Controlling the volume per atom of CoNiIrSi6 (I4mm) through the pressure

We searched for the pressure that brought the volume per atom of CoNiIrSi6 (I4mm) to 13.7 Å³, within 0.1 Å³, using PBE calculations performed with Quantum ESPRESSO 7.5. The grid of settings comprised 0, 3, 6 and 12 GPa only.

The search began at 0 GPa, where the value was 13.9 Å³. The result was too high. It is known that pressure lowers the volume per atom. The search therefore moved to 3 GPa, and this run gave 13.7 Å³. This was within the tolerance, and the search ended.